The question here is which of 14 crystals that contain barium reaches a density of states near the Fermi level of 0.28 states/eV per atom, within 0.02 states/eV per atom. Candidates are calculated one after the other with r2SCAN, using Quantum ESPRESSO. All crystal structures in this set come from an earlier relaxation with PBEsol.

Below, the candidates are listed with their mean atomic mass, which did not need to be calculated for the search.

```
candidate          mean atomic mass (u)
Ba2SrSi6 (P-3m1)                     59
Ba2TaVO6 (P4/mmm)                    60
BaCoO3 (P6_3/mmc)                    49
BaMnAu2 (P4/mmm)                    147
BaB3C5 (Amm2)                        26
BaSrCuO3 (Imm2)                      56
BaFeO3 (P6_3/mmc)                    48
BaSi2 (P6/mmm)                       64
Ba2NbVO6 (P4/mmm)                    51
BaMnPd2 (P4/mmm)                    101
Ba2CaOsO6 (Fm-3m)                    60
CsBa (C2/m)                         135
Ba2ZrMoO6 (Fm-3m)                    56
BaCo2CN (Fmmm)                       56
```

Within crystals that contain barium, previous results show a link between the two properties: a higher mean atomic mass mostly means a higher density of states near the Fermi level. The next candidate is chosen with this in mind. First, BaMnAu2 is calculated. Its density of states near the Fermi level is 0.65 states/eV per atom. To bring the result down, the search picks a crystal with a lower mean atomic mass: BaMnPd2 (101 u). It gives 0.38 states/eV per atom. That is above the target. The next candidate therefore has a lower mean atomic mass: BaSi2, at 64 u, which gives 0.58 states/eV per atom. BaSi2 did not follow the rule of thumb: its result lies further from the target. The mean atomic mass is therefore not all that matters. The search goes on. To bring the result down, the search picks a crystal with a lower mean atomic mass: BaB3C5 (26 u). It gives 0.07 states/eV per atom. Drawing a straight line through the last two points gives a mean atomic mass of roughly 42 u for the target, and the nearest remaining candidate, BaFeO3 (48 u), yields 0.29 states/eV per atom. This crystal fits the search, and no further candidates are needed.